Finding the share of Cd replaced by Zn that gives NaLaCd4P4 (P2/m) a chosen mean nearest-neighbour distance

For NaLaCd4P4 (P2/m), the question is which share of Cd replaced by Zn gives a mean nearest-neighbour distance of 2.598 Å, with a tolerance of 0.008 Å. The runs use PET-MAD-S 1.6 in UPET 0.3.1. Calculations are available only at 0, 25, 50, 75 and 100 %.

At 100 %, the first calculation gives 2.528 Å. The search began at the end of the range of settings, where the result came out too low. This leaves settings on one side only. With 50 % the calculation gives 2.603 Å. The target is reached within the tolerance, and the search finishes here. Between the runs, a value of exactly 2.598 Å would lie at roughly 53.3 %.